## Choosing the biaxial strain in the (001) plane that gives K2NaGaAs2 (Ibam) a target density

This search seeks the biaxial strain in the (001) plane for which the density of K2NaGaAs2 (Ibam) equals 3.17 g/cm³ within 0.01 g/cm³. All runs are PET-OMat-S calculations in UPET. Only the settings -3, -2, -1 and 0 % are available for calculation.

Run 1 is at 0 % and gives 3.12 g/cm³.

The last result was too low. The relevant physical fact is that stretching a crystal usually lowers its density. Accordingly, −1 % was chosen next. This run gave 3.17 g/cm³.

The target is met within the tolerance. The search ends with this run.